The question is at which strain along [001] under uniaxial stress the volume per atom of Ca3Mn2O7 (Cmc2_1) reaches 10.934 Å³, within 0.010 Å³. Calculations with PBEsol in VASP 6.6.1 answer it. Runs are possible only at the following settings: -1.5, 0, +1.5 and +3 %.

The first run is made at 0 %. It gives 10.964 Å³. The last result was too high. It follows from physics that stretching a crystal usually gives it more volume. The search accordingly proceeds to −1.5 %. The run gives 10.899 Å³. Between −1.5 % and 0 % there is no further setting. Their results enclose the target of 10.934 Å³. Each result is outside the tolerance. The nearest is 0 %. It gives 10.964 Å³. The target would be reached at about −0.7 % on a straight line.